Sought is a crystal among 12 crystals that contain gallium whose minimum optical phonon frequency is 76 cm⁻¹ (within 3 cm⁻¹). Candidates are calculated one after the other with PET-OMat-S, using UPET. For each candidate, the mean atomic mass is known beforehand. These values are listed here.

| candidate | structure | mean atomic mass (u) |
|---|---|---|
| Ga2BSb2As | Imm2 | 78.1 |
| Al2GaSbP2 | Imm2 | 51.2 |
| AlGaCu2S4 | I-4 | 44.0 |
| V2GaC | R3m | 45.9 |
| YScGa2N4 | Pm | 41.2 |
| GaB3As2N2 | R3m | 35.0 |
| Ga3In3Sb2As4 | P3m1 | 91.4 |
| MgGaInO4 | Imma | 39.0 |
| Al2GaInP4 | P3m1 | 45.3 |
| GaCu2AgSe4 | I-42m | 77.6 |
| GaIn3As4 | R3m | 89.2 |
| AlGa4As2P3 | R3m | 54.9 |

For crystals that contain gallium, earlier results indicate that the minimum optical phonon frequency is mostly lower when the mean atomic mass is higher. This trend was applied when selecting candidates.

Ga2BSb2As is calculated first, and its minimum optical phonon frequency comes out as 52 cm⁻¹. With the result below the target, AlGa4As2P3 is calculated next, as its mean atomic mass of 54.9 u is lower. This yields 46 cm⁻¹. For AlGa4As2P3, the value moved away from the target, contrary to the rule of thumb. The mean atomic mass is therefore not the only factor, and the search goes on. With the result below the target, GaB3As2N2 is calculated next, as its mean atomic mass of 35.0 u is lower. This yields 104 cm⁻¹. Following a straight line through the last two results, a mean atomic mass of about 44.6 u should fit. AlGaCu2S4, with 44.0 u, is the nearest remaining and gives 76 cm⁻¹. This crystal is therefore the one that was sought, and the search ends after four runs.